Reaching a wanted strain normal to the plane in ZnS (zinc blende): a scan of the biaxial strain in the (001) plane

The aim is to find the biaxial strain in the (001) plane at which the strain normal to the plane of ZnS (zinc blende) reaches 1.20 %, within 0.20 %. Calculations with PBEsol in VASP 6.6.1 are used to answer this. At settings other than -2, -1, +1 and +2 %, no runs could be done.

We start at +2 %, which gives −2.46 %.

Up to this point the value was too low. It is known that a crystal that is stretched in a plane usually gets thinner across it, so the search moved to −1 % and obtained 1.20 %.

This meets the target within the tolerance, which ended the search.